Among 11 crystals that contain fluorine, we look for one whose band gap equals 4.275 eV to within 0.300 eV. The band gap is calculated with HISS in the unnamed code, one candidate after another. The crystal structures used here had been relaxed beforehand with r2SCAN. The mean atomic mass of each candidate is known beforehand and is listed below.

| candidate | structure | mean atomic mass (u) |
|---|---|---|
| Ca4Cl5F3 | Pm | 32.88 |
| CaF2 | Pnma | 26.02 |
| MoBiF6 | R-3 | 52.36 |
| ZrIn2F6 | C2/m | 48.32 |
| BaYSe2F | P4/mmm | 80.64 |
| CaF2 | fluorite | 26.02 |
| MnNiF6 | R-3 | 28.45 |
| NiAuF6 | P3 | 46.21 |
| BaCoF6 | R-3m | 38.78 |
| Ca2SF2 | P-3m1 | 30.04 |
| GaInF6 | R-3 | 37.32 |

Since earlier results for crystals that contain fluorine mostly pair a higher mean atomic mass with a smaller band gap, we can use the mean atomic mass to steer the search among these candidates. Our first choice is CaF2 (fluorite), for which we obtain 10.603 eV. As the last result is too high, we pick MoBiF6, whose mean atomic mass of 52.36 u is higher, and find 4.461 eV. Since this is within the tolerance of the target, this crystal is the one we were looking for.